For GeSn5 (P3m1), a volume per atom of 32.55 Å³ is wanted, with a tolerance of 0.03 Å³. The strain along [0001] under uniaxial stress is changed from run to run, and the volume per atom is calculated each time with PBEsol in VASP. The choice of settings is limited, since a run can be set up only at -4.5, -3, -1.5 and 0 %.

First, the calculation is run at 0 %, giving 32.79 Å³. So far the result is too high. It is known that stretching a crystal usually gives it more volume. Accordingly, -3 % is tried next, and 32.30 Å³ is obtained. From the last two runs, a straight line gives about -1.5 % for the target. The closest available setting, -1.5 %, is chosen, and 32.54 Å³ is found. The required accuracy has been reached, and the search is finished with three runs.

In the following table, the runs are shown in the sequence in which they were made.

| strain (%) | volume per atom (Å³) |
|---|---|
| 0 | 32.79 |
| -3 | 32.30 |
| -1.5 | 32.54 |